Using MACE-MPA-0 in MACE, we look for the strain along [100] under uniaxial stress at which the volume per atom of ScNbO4 (Cmmm) comes to 12.37 Å³, with a tolerance of 0.01 Å³. Only the settings -0.75, 0, +0.75 and +1.5 % are open to us for calculations.

The first run, at 0 %, gives 12.30 Å³.

The current value is too low, and stretching a crystal usually gives it more volume. The next setting is therefore +1.5 %. It returns 12.44 Å³.

A straight line through the last two runs reaches the target at about +0.75 %. The nearest available setting is +0.75 %, which gives 12.37 Å³.

Since the value is within the tolerance, the search ends.